Which pressure gives K2Te (antifluorite) the density we want?

The task is to find the pressure at which K2Te (antifluorite) has a density of 2.704 g/cm³, within 0.030 g/cm³. I use r2SCAN in VASP 6.6.1 for the calculations. Keep in mind that the calculations cover just 0, 1, 2 and 4 GPa. Values in between were not computed.

The first calculation is at 0 GPa. It gives 2.492 g/cm³.

The value so far is too low. Since pressure raises the density, I know which side to search on, and I try 1 GPa next. It gives 2.649 g/cm³.

I moved in the right direction but fell short, so the next run is at 2 GPa, further on. It gives 2.780 g/cm³.

The target of 2.704 g/cm³ falls between the results of the neighbouring settings 1 GPa and 2 GPa, and neither lies within the tolerance. So I end without a match and note 1 GPa as the closest, with 2.649 g/cm³. Drawing a straight line between the two results, I estimate about 1.4 GPa.